**Search of crystals with the half-Heusler structure for a crystal of given longitudinal speed of sound**

Using PBEsol in VASP 6.6.1, I calculate the longitudinal speed of sound of one candidate at a time, looking among 12 crystals with the half-Heusler structure for a value of 5.037 km/s within 0.100 km/s. The table below lists the volume per atom of every candidate, taken from earlier calculations.

| candidate | volume per atom (Å³) |
|---|---|
| ScAgSn | 22.1 |
| YPtP | 20.1 |
| NbRuSb | 19.1 |
| ScNiP | 14.8 |
| HfCoSi | 15.6 |
| LiCdN | 12.5 |
| LiZnN | 9.6 |
| TiAlAu | 18.3 |
| VFeBi | 16.7 |
| ZnGaAu | 18.2 |
| VFeP | 12.3 |
| TiNiSb | 16.9 |

For crystals with the half-Heusler structure, earlier results show volume per atom and longitudinal speed of sound mostly moving in opposite directions: a larger volume per atom usually means a lower longitudinal speed of sound. I pick candidates accordingly. Starting with VFeP, I obtain 7.968 km/s. The result is above the target. Next is YPtP, whose volume per atom is larger at 20.1 Å³. It gives 4.151 km/s. A straight line through the last two results puts the target at a volume per atom of about 18.3 Å³. Of those left, TiAlAu comes nearest (18.3 Å³), and it gives 5.038 km/s. This crystal meets the target, which ends the search after three runs.